Problem: at which pressure does the lattice parameter c of Ni2PtSi2Ge (Pmm2) reach 14.5862 Å, within 0.0080 Å? Calculations with PET-OMat-S in UPET answer this. Runs can be done only at 0, 4, 8 and 16 GPa.

Starting at 0 GPa, the result is 14.6484 Å.

The value so far is too high. Since pressure usually shortens the lattice parameters, the next setting is 8 GPa, which gives 14.5688 Å.

Between 0 GPa and 8 GPa the result crosses the target, so the next run is at 4 GPa. It gives 14.6076 Å.

Neither 4 GPa nor 8 GPa gives a result within the tolerance, although the target of 14.5862 Å lies between them and no setting exists in between. The nearer one is 8 GPa, which gives 14.5688 Å. Interpolating linearly, the target would be reached at about 6.2 GPa.